At which pressure does the mean nearest-neighbour distance of Zr2I3Br3 (Pm) come to 2.7597 Å, within 0.0008 Å? This was answered with PET-OMat-S+D3(BJ) calculations in UPET 0.3.1. Runs were possible only at 0, 0.5, 1 and 1.5 GPa.

A first calculation at 1.5 GPa returned 2.7546 Å. It is known that pressure usually brings the atoms closer together. Because the current value was too low, 0.5 GPa was chosen next. It gave 2.7644 Å. A straight line through the last two runs reached the target at about 0.98 GPa. The nearest available setting, 1 GPa, gave 2.7593 Å. The result fell inside the tolerance, so no further runs were made. The search took three runs.

For reference, each run is listed below in order of execution.

<table>
<tr><th>pressure (GPa)</th><th>mean nearest-neighbour distance (Å)</th></tr>
<tr><td>1.5</td><td>2.7546</td></tr>
<tr><td>0.5</td><td>2.7644</td></tr>
<tr><td>1</td><td>2.7593</td></tr>
</table>